This search covers 9 crystals that contain gallium. The target formation energy is -0.56 eV/atom, within 0.02 eV/atom. Candidates are calculated one after the other with PBEsol in VASP.

Table: volume per atom for each candidate, from earlier calculations.

```json
[
  {"candidate": "GaAl3As4", "structure": "Cm", "volume per atom (Å³)": 22.87},
  {"candidate": "GaBN2", "structure": "P3m1", "volume per atom (Å³)": 8.55},
  {"candidate": "Al3GaSbAs3", "structure": "Ima2", "volume per atom (Å³)": 24.39},
  {"candidate": "AlGa3SbAs3", "structure": "Amm2", "volume per atom (Å³)": 24.16},
  {"candidate": "Al2GaIn5As8", "structure": "Pm", "volume per atom (Å³)": 26.06},
  {"candidate": "ScGaO3", "structure": "P3m1", "volume per atom (Å³)": 10.99},
  {"candidate": "Al2Ga3Sb4As", "structure": "Imm2", "volume per atom (Å³)": 27.59},
  {"candidate": "ScGa4InN6", "structure": "P3m1", "volume per atom (Å³)": 12.51},
  {"candidate": "LaGaRu", "structure": "P4/nmm", "volume per atom (Å³)": 22.07}
]
```

Guide for the search: in earlier results for crystals that contain gallium, the formation energy is mostly higher where the volume per atom is larger.

First candidate: GaAl3As4. Its formation energy comes out at -0.40 eV/atom. The last result is too high, so the search moves to a smaller volume per atom. LaGaRu (22.07 Å³) gives -0.51 eV/atom. Above the target. Next candidate: ScGa4InN6, with a smaller volume per atom of 12.51 Å³. Result: -0.65 eV/atom. Result: no match found. The target was -0.56 eV/atom. The search rule and the completed runs place the expected volume per atom between 12.51 Å³ and 22.07 Å³. None of the remaining candidates falls in that interval. Closest value: -0.51 eV/atom, for LaGaRu.